Finding the share of Te replaced by Se that gives ZnCdTe2 (R3m) the lattice parameter c we want

Our goal here is a lattice parameter c of 21.218 Å for ZnCdTe2 (R3m), within 0.070 Å. We vary the share of Te replaced by Se and calculate each setting with LDA in VASP. The runs are limited to 0, 25, 50, 75 and 100 %, and nothing in between.

Running first at 0 %, we get 21.533 Å. Starting at an end of the range, we get a value that is too high. That leaves one direction to search in. 50 % comes next and gives 21.004 Å. The linear estimate from the last two runs puts the target at about 30 %. So we go to 25 %, the nearest setting we have, which gives 21.215 Å. We are within the tolerance now, so we can stop. In total it takes three runs.

The table below lists every run from above, in the order we ran them.

| share replaced (%) | c (Å) |
|---|---|
| 0 | 21.533 |
| 50 | 21.004 |
| 25 | 21.215 |